The goal is a band gap of 2.35 eV, within 0.01 eV, for Al2SnO5 (P-1), and the setting we vary is the biaxial strain in the (001) plane. All runs use PBE in GPAW 26.7.0. Because runs can only be done at -1.6, -0.8, 0, +0.8 and +1.6 %, the question has to be settled at one of these settings.

The first run, at 0 %, gives 2.31 eV. That is below the target. To see which way the value moves, we also ran at +1.6 % and obtained 2.21 eV.

From a straight line through the previous two points, the target should lie at roughly −0.64 %. Running at the nearest setting, −0.8 %, gives 2.35 eV. That meets the target: at −0.8 % the value is 2.35 eV, after three runs in total.

The runs discussed so far are summarised below, from first to last.

```
strain (%)	band gap (eV)
0	2.31
1.6	2.21
-0.8	2.35
```